Task: among 14 crystals of space group I4mm, find one with a longitudinal speed of sound of 3.842 km/s ± 0.200 km/s. Candidates are calculated one by one with PET-OMat-S in UPET. For reference, the volume per atom of each candidate, known from previous calculations, is tabulated here.

```
candidate   volume per atom (Å³)
Fe2Ni2Ru                    11.8
NiCu3Ru                     12.1
LuVHg                       21.4
Hf2Ti2NbN5                  10.8
AlCoCu                      11.9
TaW2Si3Ge3                  14.9
NbW2Si3Ge3                  14.9
YInAg                       23.7
VW2Si3Ge3                   14.3
ZrHfTiN3                    11.3
FeCo8Se3S5                  14.9
Li4Zr3Ti                    21.1
TiTaNbC3                    11.0
HfTi3NbN5                   10.4
```

Earlier results for crystals of space group I4mm show that those with a larger volume per atom mostly have a lower longitudinal speed of sound. This trend, which holds for crystals of space group I4mm, was used to guide the choice. The search begins with LuVHg, which gives 3.088 km/s. Too low. Next is Li4Zr3Ti, whose volume per atom is smaller (21.1 Å³). Result: 3.820 km/s. This matches the target within the tolerance, and the search ends with this crystal.